MgZn2CdO4 (P3m1): finding the biaxial strain in the (0001) plane for a given volume per atom

Which biaxial strain in the (0001) plane gives MgZn2CdO4 (P3m1) a volume per atom of 12.78 Å³, within 0.02 Å³? Runs with PBEsol in VASP settle this. The runs are restricted to -1.5, -0.75, 0, +0.75 and +1.5 %, and no other settings are available.

A first calculation at -1.5 % yields 12.68 Å³.
The current result is too low. Given that stretching a crystal usually gives it more volume, -0.75 % is the sensible next choice, and it yields 12.78 Å³.
That is close enough to the target, so we stop here.